For 11 crystals that contain potassium, the density is computed candidate by candidate with PBE in VASP 6.6.1 until one reaches 7.15 g/cm³ within 0.20 g/cm³.

The candidates and their known mean atomic mass:

```
candidate              mean atomic mass (u)
K2LiAs (Cmcm)                          40.0
CsKNa2Au4 (Pmmm)                      125.7
K2MgGeO4 (F-43m)                       29.9
KInBP2HO9 (P-1)                        24.8
CsRbK2Br2N2O16 (C222)                  30.8
KNaNb2O6 (R3)                          34.4
KLiMoN2 (P-4m2)                        34.0
KSi3P3 (Pnma)                          30.9
KAg2AsO4 (I-42m)                       49.2
KSrHfBiO6 (F-43m)                      61.0
RbKSeBr6 (P4/nmm)                      75.9
```

Earlier results for crystals that contain potassium show that a higher mean atomic mass mostly accompanies a higher density. This trend guides the choice of candidates.

For KNaNb2O6, the first candidate, the calculated density is 3.94 g/cm³. The value falls short of the target. RbKSeBr6, whose mean atomic mass is higher at 75.9 u, is calculated next. It gives 3.63 g/cm³. The value for RbKSeBr6 does not follow the expected dependence on mean atomic mass. The search proceeds with the remaining candidates. Since the result is below the target, I picked a crystal with a higher mean atomic mass, CsKNa2Au4 with 125.7 u, and got 7.21 g/cm³. CsKNa2Au4 meets the target with 7.21 g/cm³ (target 7.15 g/cm³), after three runs.